Target: an electron affinity of 4.08 eV for ZnSe (zinc blende), within 0.01 eV. Calculations with LDA in GPAW 26.7.0 search over thickness of a film with (110) faces. The geometries come from an earlier relaxation with r2SCAN. Available settings for runs: 6, 8, 10 and 12 Å, and none in between.

At 8 Å, the result is 4.15 eV.

This is above the target. To find the direction, a second run follows at 12 Å, giving 4.32 eV.

The last step went the wrong way, so 6 Å, on the other side, is next. It gives 4.08 eV.

The result lies within tolerance, and the search is complete after three runs.